At which pressure does the volume per atom of BaS (rock salt) come to 32.5 Å³, within 0.1 Å³? This was answered with PET-OMat-S calculations in UPET 0.3.1. Runs were possible only at 0, 0.5, 1 and 1.5 GPa.

Run 1 was made at 0 GPa and gave 33.7 Å³.

It is known that pressure lowers the volume per atom. Because the current value was too high, 0.5 GPa was chosen next. It gave 33.3 Å³.

A straight line through the two latest runs gave about 1.50 GPa for the target, so the next run was at 1.5 GPa, the closest available. It gave 32.5 Å³.

As this lay within the tolerance, the search stopped here, having used three runs.

The runs were carried out in the following order.

```
pressure (GPa)	volume per atom (Å³)
0	33.7
0.5	33.3
1.5	32.5
```